The mean nearest-neighbour distance of Ni2Pd2SiGe3 (Pm) as a function of biaxial strain in the (001) plane

The question for Ni2Pd2SiGe3 (Pm) is at which biaxial strain in the (001) plane its mean nearest-neighbour distance reaches 2.4019 Å, within 0.0006 Å. We answer it with MACE-MPA-0 calculations in MACE 0.3.16. We cannot choose the setting freely, because runs are possible only at 0, +1.2, +2.4 and +3.6 %.

A first calculation at +2.4 % yields 2.3977 Å. As stretching a crystal usually moves its atoms apart, and the present value is too low, the search moves towards +3.6 %. With this setting we obtain 2.4016 Å. This is within the tolerance of the target, so the search ends here.